Candidates: 14 crystals of space group R3 that contain selenium. The formation energy of each is calculated in turn with PBEsol in Quantum ESPRESSO until one reaches −0.571 eV/atom within 0.020 eV/atom.

Volume per atom for each candidate, from earlier calculations:

```
candidate     volume per atom (Å³)
Al3GaSe6                     20.59
AlGa2InSe6                   22.00
Cr2InCuSe6                   19.88
Mg2HfGeSe6                   23.09
ScCr2CuSe6                   19.22
ScAl2InSe6                   22.35
Mg2GeSnSe6                   23.23
Cr2AlCuSe6                   18.96
Mg4Si3GeSe12                 21.33
ScAlGaInSe6                  22.60
Mg2TiGeSe6                   22.18
Sc2GaInSe6                   23.58
AlGaIn2Se6                   22.93
Cr2GaCuSe6                   19.21
```

Guide for crystals of space group R3 that contain selenium: a larger volume per atom mostly means a lower formation energy, according to earlier results.

The first candidate is Cr2InCuSe6, with a formation energy of −0.345 eV/atom.

The result is above the target, so the next candidate has a larger volume per atom: Mg4Si3GeSe12, at 21.33 Å³. It gives −0.560 eV/atom.

The target of −0.571 eV/atom is met by this crystal, and the search stops here.